**Finding among crystals of two elements a crystal with a target Debye temperature**

The target was a Debye temperature of 350.0 K, with a tolerance of 9.0 K, and the candidates were 11 crystals of two elements. Each run used SevenNet-0 in SevenNet and covered a single candidate. Before any runs were made, the mean atomic mass of every candidate was available, and the table listed it.

```
candidate   structure  mean atomic mass (u)
Zn3O4           Fd-3m                 37.16
Si7Ge           P-4m2                 33.65
TaAl           P4/mmm                103.97
YIn3       Cu3Au type                108.34
LiMg        CsCl type                 15.62
MoB2           P6/mmm                 39.19
Al2Co5           R-3m                 49.80
LuIr        CsCl type                183.59
SnSe        rock salt                 98.84
Cu7Ag           P-6m2                 69.09
GaAs         wurtzite                 72.32
```

Among crystals of two elements, earlier results showed that the Debye temperature was mostly lower where the mean atomic mass was higher. The search followed this trend.

The search started with YIn3. Its Debye temperature was 146.4 K.

The last value fell short of the target, so LiMg, with its lower mean atomic mass of 15.62 u, was calculated next, giving 356.0 K.

With the value inside the tolerance around the target of 350.0 K, this crystal was the answer, found after two runs.